Searching crystals that contain selenium for a target band gap

The aim is to find, among 11 crystals that contain selenium, a crystal whose band gap is 0.56 eV within 0.07 eV. Each candidate is calculated in turn with LDA in GPAW 26.7.0. The structures used here had earlier been relaxed with r2SCAN. Already available for each candidate is its mean atomic mass, as follows.

| candidate | mean atomic mass (u) |
|---|---|
| Mg3Zn3SeS5 (P3m1) | 42.4 |
| SnPbSeS (Amm2) | 109.2 |
| LiAlSe2 (I-42d) | 48.0 |
| HgPb3Se2S2 (Cm) | 130.5 |
| TlCu2Se2 (I4/mmm) | 97.9 |
| MgSc4ZnSe8 (F-43m) | 64.4 |
| MgCd4HgSe3S3 (Cm) | 84.0 |
| PdPt3Se8 (R-3) | 110.3 |
| Hg4TeSe2S (P4/mmm) | 140.0 |
| AgSbSe (Pnma) | 102.9 |
| PdBiSe (P2_13) | 131.5 |

Among crystals that contain selenium, a higher mean atomic mass mostly goes with a smaller band gap, according to earlier results. The choice of candidate follows this.

PdBiSe comes first. Its band gap is 0.00 eV.

Too low, so the search moves to a lower mean atomic mass. PdPt3Se8, at 110.3 u, gives 0.00 eV.

The result is too low. Next is MgCd4HgSe3S3, whose mean atomic mass is lower at 84.0 u, and it gives 0.52 eV.

This crystal is the one that was looked for, so the search ends here.